This entry records a search among 10 crystals of space group I-4 for one with a transverse speed of sound of 2.963 km/s, to within 0.060 km/s. Candidates are calculated one after another using HSE06 in VASP 6.6.1.

For each candidate, the mean nearest-neighbour distance is available from earlier work and is summarised here.

| candidate | mean nearest-neighbour distance (Å) |
|---|---|
| Ga4Si2SeS | 2.41 |
| CaMgInAgSe4 | 2.63 |
| Al2CuAuSe4 | 2.43 |
| Cd2SiGeP4 | 2.34 |
| GaInCdSiAs4 | 2.44 |
| Cd4TeSeS2 | 2.61 |
| AlCdAgHgTe4 | 2.71 |
| Mg2SiSnAs4 | 2.45 |
| Ga2CuAgSe4 | 2.45 |
| Al2CuAgTe4 | 2.65 |

Previous results for crystals of space group I-4 point to an opposing tendency, namely that a larger mean nearest-neighbour distance mostly accompanies a lower transverse speed of sound. This informs the choice. First, AlCdAgHgTe4 was calculated, giving 1.647 km/s. As the value is too low, the search moved to a smaller mean nearest-neighbour distance, choosing Al2CuAuSe4 (2.43 Å). The calculation gave 2.076 km/s. The value lies below the target. The next calculation was for Cd2SiGeP4, which has a smaller mean nearest-neighbour distance (2.34 Å), and the result was 3.126 km/s. As the value is too high, the search moved to a larger mean nearest-neighbour distance, choosing Ga4Si2SeS (2.41 Å). The calculation gave 3.075 km/s. The search ends here without a match. On the results so far and the rule that guided the search, the wanted crystal should have a mean nearest-neighbour distance between 2.41 Å and 2.43 Å, yet none of the untried candidates falls in that range. The closest result was that of Ga4Si2SeS, at 3.075 km/s.